We want the pressure at which Zr3NbO8 (R-3m) has a volume per atom of 10.95 Å³, to within 0.02 Å³, and we find it with SevenNet-0 calculations in SevenNet. The choice is limited to the settings that can actually be calculated, namely 0, 2.5, 5 and 7.5 GPa.

The search opens at 2.5 GPa, with a result of 11.07 Å³.

The value so far is too high. Since pressure lowers the volume per atom, the next setting to try is 5 GPa, which gives 10.95 Å³. That is close enough, and the search ends.